# A target density of states near the Fermi level among crystals of space group F-43m

The candidates are 11 crystals of space group F-43m. The goal is a density of states near the Fermi level of 0.53 states/eV per atom, within 0.03 states/eV per atom. Each candidate is calculated separately with PBE in CP2K. Structure relaxation was done in a separate step with PBEsol. The table below gives the known mean atomic mass of each candidate.

```
candidate   mean atomic mass (u)
YNbMo4                      94.3
NbFeCoSi                    58.9
MnFeAgGe                    72.8
LuNbMo4                    108.6
KLaHfBiO6                   66.1
Li2GaIr                     69.0
TiNiRuW                     97.9
ScHfNi4                     76.4
NaMg4Sc                     27.5
TiNbIr4                    151.6
BaSrZrNbO6                  50.5
```

Earlier results cover crystals of space group F-43m. They show that a higher mean atomic mass mostly comes with a higher density of states near the Fermi level. The workflow uses this to pick candidates.

The first calculation is for Li2GaIr. The density of states near the Fermi level is 0.29 states/eV per atom. This result is too low. The next candidate therefore has a higher mean atomic mass. It is YNbMo4, with a mean atomic mass of 94.3 u. Its result is 0.55 states/eV per atom. The sought crystal has been found. No further candidates are checked.